Identification of a crystal of prescribed density among crystals of space group I4/mmm

The task is to find, among 12 crystals of space group I4/mmm, one whose density equals 8.459 g/cm³ within 0.100 g/cm³. Each candidate is calculated in turn with GPAW 26.7.0 at the r2SCAN level. The mean atomic mass of each candidate is already known and is listed below.

```json
[
  {"candidate": "CsCo2As2", "mean atomic mass (u)": 80.12},
  {"candidate": "SrFe2P2", "mean atomic mass (u)": 52.25},
  {"candidate": "BaAu2S2", "mean atomic mass (u)": 119.08},
  {"candidate": "SrAg2Si2", "mean atomic mass (u)": 71.91},
  {"candidate": "KCo2As2", "mean atomic mass (u)": 61.36},
  {"candidate": "YRh2Si2", "mean atomic mass (u)": 70.18},
  {"candidate": "LuOs2Si2", "mean atomic mass (u)": 122.32},
  {"candidate": "RbCo2As2", "mean atomic mass (u)": 70.64},
  {"candidate": "Sb2SeO2", "mean atomic mass (u)": 70.90},
  {"candidate": "BaCu2Se2", "mean atomic mass (u)": 84.47},
  {"candidate": "LaPd2As2", "mean atomic mass (u)": 100.32},
  {"candidate": "RbAgO", "mean atomic mass (u)": 69.78}
]
```

Among crystals of space group I4/mmm, those with a higher mean atomic mass have mostly been found to have a higher density as well. The choice is guided accordingly. The first candidate is RbAgO, and its density comes out as 4.748 g/cm³. The value falls short of the target. Next, LaPd2As2 is chosen for its higher mean atomic mass (100.32 u), and 8.473 g/cm³ is obtained. The search is ended here, since this crystal is the one sought. It was found after two runs.